I want the mean nearest-neighbour distance of ZrWSiN (R3m) to come to 2.256 Å, within 0.002 Å, and I search for the pressure that achieves this with LDA calculations in the unnamed plane-wave code. For this exercise, runs are possible at 0, 5, 10, 15 and 20 GPa only.

At 5 GPa, the first result is 2.241 Å. The current result is too low. I use the fact that pressure usually brings the atoms closer together to choose the side, and run 0 GPa. The result is 2.255 Å. That is within the tolerance, which ends the search.